Dependence of the band gap of CdSe (wurtzite) on thickness of a film with (10-10) faces

The aim is to find the thickness of a film with (10-10) faces for which CdSe (wurtzite) has a band gap of 2.29 eV, to within 0.05 eV. Calculations with GLLB-SC, carried out in GPAW, serve this purpose. The crystal structures used in these calculations had previously been relaxed with PBEsol. The set of permitted settings comprises 3.7, 7.4, 11.2 and 14.9 Å and nothing beyond these.

A first calculation is carried out at 7.4 Å and returns 2.52 eV. The result lies above the target. Since one run alone does not show which way to go, a further calculation follows at 3.7 Å. It yields 3.10 eV. The value moved away from the target. The direction is therefore reversed, and a run at 11.2 Å produces 2.26 eV. With this result the target of 2.29 eV is met within the tolerance, and the search is complete.